To find which of 10 crystals of space group R3m reached an effective hole mass of 1.606 mₑ, within 0.030 mₑ, candidates were calculated singly with LDA in SIESTA 5.4.2. The atomic positions and cells came from an earlier relaxation with PBE+D3(BJ). The table below shows the minimum direct gap for every candidate, taken from earlier calculations.

| candidate | minimum direct gap (eV) |
|---|---|
| MoTeSe | 1.4 |
| LiYPCl | 2.2 |
| ZrHfI2N2 | 1.8 |
| GaInSeS | 0.6 |
| GaInS2 | 0.8 |
| WMoS4 | 1.6 |
| MoSeS | 1.7 |
| GaIn3Se2S2 | 0.4 |
| ZnSnSe2 | 0.8 |
| SnPbP2 | 0.6 |

For crystals of space group R3m, earlier results suggested that a larger minimum direct gap usually meant a larger effective hole mass, so the search followed that lead.

GaInS2 was calculated first. Its effective hole mass came to 0.255 mₑ.

With the result too low, the next pick was LiYPCl, whose minimum direct gap was larger at 2.2 eV. It gave 1.587 mₑ.

This crystal met the target, and the search ended there.